## The uniaxial strain along x needed for a chosen band gap in ZnGeAs2 (chalcopyrite)

For ZnGeAs2 (chalcopyrite), which uniaxial strain along x brings the band gap to 0.21 eV, within 0.01 eV? We calculate it with PBEsol, using the unnamed code. The available runs are at -3, -2.25, -1.5, -0.75 and 0 % only.

We start at 0 % and get 0.16 eV. The first run used a setting at the end of the range. Its result was too low. Only settings on one side remain. The next run uses −1.5 %. It gives 0.26 eV.

Fit a straight line to the last two results and the target lands at roughly −0.75 %. At −0.75 %, the nearest setting, we get 0.21 eV. The result matches 0.21 eV within the tolerance, which ends the search after three runs.

For reference, the table collects all runs from above in the order they were carried out.

```json
[
  {"strain (%)": 0, "band gap (eV)": 0.16},
  {"strain (%)": -1.5, "band gap (eV)": 0.26},
  {"strain (%)": -0.75, "band gap (eV)": 0.21}
]
```